# Tuning the mean nearest-neighbour distance of SiSn (P-3m1) by strain along [11-20] under uniaxial stress

This search concerned the strain along [11-20] under uniaxial stress needed for SiSn (P-3m1) to reach a mean nearest-neighbour distance of 2.5337 Å, within 0.0004 Å. The mean nearest-neighbour distance was calculated with HSE06, using VASP. The calculations were restricted to the settings -2, -1, 0, +1 and +2 %, and no other values were accessible.

The first value obtained, at 0 %, was 2.5331 Å. At this stage the result was too low. It is known that stretching a crystal usually moves its atoms apart, so the search moved to +2 %. There the value was 2.5349 Å. Drawing a straight line through the last two results placed the target near +0.7 %. The closest setting available was +1 %, and it gave 2.5340 Å. Since this fell within the tolerance, the search stopped after three runs.